A minimum direct gap of 0.920 eV is wanted, within 0.020 eV. The candidates are 13 crystals that contain tungsten. Each is calculated in turn, with rVV10 in VASP 6.6.1. Known values of mean atomic mass are given for all candidates in the following table.

```
candidate  structure  mean atomic mass (u)
W3MoTe8        P-6m2                 139.0
W2TeSe3           Cm                 122.0
W4Te7Se         P3m1                 142.3
W2SeS3          P3m1                  90.5
WMoTe4          C2/m                 131.7
W3MoSe8         Imm2                 106.6
W3MoSe8        P-6m2                 106.6
WMoSeS3         P3m1                  75.8
WMoSe4         P-3m1                  99.3
W3MoSe2S6       P3m1                  83.1
W4Te7Se           Pm                 142.3
WMo3Se8        P-6m2                  92.0
WSe2        P6_3/mmc                 113.9
```

Earlier results are available for crystals that contain tungsten. They show that those with a higher mean atomic mass mostly have a smaller minimum direct gap, and the candidates are chosen accordingly.

For W4Te7Se (Pm), taken first, a minimum direct gap of 0.776 eV is found. The value is too low. The next candidate, WMoTe4, has a lower mean atomic mass (131.7 u). For it, 0.933 eV is obtained. The crystal sought has therefore been found.